At which share of Pb replaced by Si does the mean nearest-neighbour distance of PbO2 (rutile) come to 1.813 Å, within 0.001 Å? This was answered with r2SCAN calculations in GPAW 26.7.0. Runs were possible only at 0, 25, 50, 75 and 100 %.

Run 1 was made at 100 % and gave 1.766 Å. The search opened at an extreme setting. The value there was under the target, so the next run moved inward to 50 %, which yielded 1.817 Å. With the target between the values at 50 % and 100 %, the next setting was 75 %. It returned 1.814 Å. This was close enough to 1.813 Å to end the search. In total it took three runs. Interpolated between runs, the setting for exactly 1.813 Å was about 75.5 %.

The table below records every run from this study in the order it was carried out.

| share replaced (%) | mean nearest-neighbour distance (Å) |
|---|---|
| 100 | 1.766 |
| 50 | 1.817 |
| 75 | 1.814 |